# Screening crystals of space group P3m1 for a target band gap

The aim is to find, among 14 crystals of space group P3m1, a crystal whose band gap is within 0.100 eV of 4.041 eV. Each candidate is calculated in turn with mBJ in VASP 6.6.1. The structures had been relaxed with PBE before these calculations. The table gives the known mean atomic mass of each candidate.

\begin{tabular}{lr}
\hline
candidate & mean atomic mass (u) \\
\hline
Cd3SeS2 & 80.1 \\
AlGaBN3 & 24.9 \\
Zn3SeS2 & 56.5 \\
MgNiO2 & 28.7 \\
GaInBN3 & 39.6 \\
ZnCdTeSe & 96.1 \\
HgPbSe2 & 141.4 \\
AlGaIn2N4 & 47.8 \\
LiAgF2 & 38.2 \\
Zn2CdHgSe4 & 95.0 \\
Hg3SeS2 & 124.1 \\
Cd3HgTe2Se2 & 118.9 \\
ScInN2 & 46.9 \\
ZnCd3Te2Se2 & 102.0 \\
\hline
\end{tabular}

Since earlier results for crystals of space group P3m1 show that a higher mean atomic mass mostly goes with a smaller band gap, the choice follows this trend.

The first candidate, Cd3HgTe2Se2, gives 0.730 eV.

The value falls short of the target, so AlGaBN3, with a lower mean atomic mass of 24.9 u, comes next and gives 4.082 eV.

AlGaBN3 gives 4.082 eV, which meets the target of 4.041 eV after two runs.